**A target formation energy among crystals that contain tantalum**

Target: a formation energy of -0.31 eV/atom, within 0.05 eV/atom, among 13 crystals that contain tantalum. Candidates are computed in turn with PBEsol in the unnamed plane-wave code.

The table lists the mean nearest-neighbour distance of each candidate, as known from earlier calculations.

\begin{tabular}{lr}
\hline
candidate & mean nearest-neighbour distance (Å) \\
\hline
Ta3Ru2W (P4/mmm) & 2.72 \\
Ta6V7 (R-3m) & 2.61 \\
Ta4WMo5 (P4/mmm) & 2.75 \\
TaSiN2 (P3m1) & 1.83 \\
Ta3Mo5 (Im-3m) & 2.75 \\
YTa3Mn3Ge6 (P6mm) & 2.56 \\
TaZn2N3 (Cmc2\_1) & 1.95 \\
Ta2Mo3 (R-3m) & 2.72 \\
Zr3TaC4 (Pm-3m) & 2.30 \\
ZrTa2Nb2N5 (I4/mmm) & 2.19 \\
HfTaN (P4/nmm) & 2.19 \\
TaCo2Ag (P4/mmm) & 2.59 \\
TaGaO4 (P2/c) & 1.93 \\
\hline
\end{tabular}

For crystals that contain tantalum, earlier results suggest that the formation energy is mostly higher where the mean nearest-neighbour distance is larger, so the choice follows the mean nearest-neighbour distance.

1. First candidate: Zr3TaC4, with a formation energy of -0.88 eV/atom.
2. Since the result falls short of the target, the next candidate is chosen with a larger mean nearest-neighbour distance. This is TaCo2Ag, with a mean nearest-neighbour distance of 2.59 Å, and its calculation yields 0.05 eV/atom.
3. From the last two results, a straight line points to a mean nearest-neighbour distance near 2.48 Å. YTa3Mn3Ge6 is nearest among those left, with 2.56 Å, and gives -0.32 eV/atom.

This is the crystal that was wanted, and the search ends.